I searched 12 films with (10-10) faces for an ionisation energy of 7.751 eV, allowing 0.090 eV. The calculations were made with PBE+D3(BJ) in CP2K 2026.2, one candidate after another.

As a starting point, here are the band gaps of the candidates from earlier calculations.

| candidate | crystal structure | film | band gap (eV) |
|---|---|---|---|
| Al4As3N(10-10) | – | 14 Å, N at the surface | 1.0 |
| SiC(10-10) | wurtzite | 21.4 Å, H-capped | 2.5 |
| AlGa2In3As3P3(10-10) | P31m | 18.5 Å | 0.7 |
| SnO2(10-10) | P3_121 | 7.6 Å | 1.1 |
| ZnO(10-10) | wurtzite | 5.6 Å | 1.3 |
| Al4As3P(10-10) | – | 14 Å, P at the surface | 1.6 |
| Al2GaB3P3N3(10-10) | P31m | 14.3 Å | 1.4 |
| AlAs(10-10) | – | 14 Å, As at the surface | 1.5 |
| CdSe(10-10) | wurtzite | 14.9 Å | 1.1 |
| LiCl(10-10) | wurtzite | 6.8 Å | 5.9 |
| Al4SbAs3(10-10) | – | 14 Å, Sb at the surface | 0.7 |
| CdS(10-10) | wurtzite | 10.7 Å | 1.5 |

For films with (10-10) faces, earlier results indicate that the ionisation energy is mostly higher where the band gap is larger. The choice of candidates followed this.

For AlGa2In3As3P3(10-10), the first candidate, the result was 4.644 eV.

The result being too low, the next candidate was LiCl(10-10), which has a larger band gap (5.9 eV). It gave 7.755 eV.

This crystal is therefore the one sought, found after two runs.